Search over pressure for a chosen lattice parameter b in Co2NiPtSi4 (Pm)

At which pressure does the lattice parameter b of Co2NiPtSi4 (Pm) come to 3.3328 Å, within 0.0030 Å? Calculations with PBE in VASP 6.6.1 are used to answer this. Calculations are available only at the following settings: 0, 1.5, 3, 4.5 and 6 GPa.

Starting at 0 GPa, the result is 3.3378 Å.

Because pressure usually shortens the lattice parameters, a value that is too high points the search towards 1.5 GPa, where the result is 3.3252 Å.

No setting meets the tolerance. The neighbouring settings 0 GPa and 1.5 GPa give results on either side of the target of 3.3328 Å, but neither is close enough. The nearer is 0 GPa, at 3.3378 Å, and linear interpolation between the two places the target at about 0.6 GPa.